# Solution sheet: biaxial strain in the (0001) plane and the density of CuCl (wurtzite)

Goal: the biaxial strain in the (0001) plane where CuCl (wurtzite)'s density comes to 4.07 g/cm³, within 0.01 g/cm³. Calculations are done with PBE in VASP 6.6.1. Runs are possible only at -1, 0, +1 and +2 %.

At 0 %, the first run gives 4.12 g/cm³. The result is too high. Recall that stretching a crystal usually lowers its density. We therefore try +1 % and get 4.07 g/cm³. This is within the tolerance of the target value. We stop here after two runs.